### Search for a target minimum direct gap among crystals that contain antimony

This section searches 12 crystals that contain antimony for one whose minimum direct gap is 4.3 eV, within 0.1 eV. Each candidate is calculated separately with HSE06@PBE in GPAW. Structural relaxation preceded these calculations and was performed with PBEsol. For each candidate, the mean atomic mass is known in advance. The values are:

| candidate | structure | mean atomic mass (u) |
|---|---|---|
| Al2GaSbP2 | Cm | 51.2 |
| AlGa5Sb6 | P3m1 | 92.2 |
| SbPS4 | I-4 | 46.8 |
| Al6Sb3As2P | Cm | 59.0 |
| K2NbSbO6 | Fm-3m | 38.9 |
| ZnSb2O6 | P4_2/mnm | 45.0 |
| Ca4Sb2O | I4/mmm | 60.0 |
| AlSbO4 | P3_221 | 35.5 |
| K2TlSbBr6 | Fm-3m | 88.4 |
| Ga5SbP4 | I-4 | 59.4 |
| Al4Ga4SbP7 | Pm | 45.3 |
| Ca2SbCl | P3m1 | 59.3 |

Among crystals that contain antimony, earlier calculations indicate that those with a higher mean atomic mass generally have a smaller minimum direct gap, and the selection was made on this basis. The search begins with AlGa5Sb6, which gives 0.7 eV. This result is too low, so a crystal with a lower mean atomic mass is taken next: K2NbSbO6, with 38.9 u. It gives 4.3 eV. Its value lies within the tolerance, and it is thus the crystal sought.